The aim is to determine at which pressure the mean nearest-neighbour distance of C (diamond) reaches 1.5391 Å, within 0.0009 Å. This is addressed with calculations at the LCBOP level in LAMMPS. Calculations are available only at 0, 4, 8, 12 and 16 GPa.

A first calculation at 0 GPa yields 1.5438 Å.

Pressure usually brings the atoms closer together, as is known. As the value so far is too high, the search continues with 8 GPa, which produces 1.5349 Å.

A linear estimate from the last two runs places the target at about 4.2 GPa. The run is made at 4 GPa, the nearest available setting, and gives 1.5392 Å.

With this result inside the tolerance, the search is complete after three runs.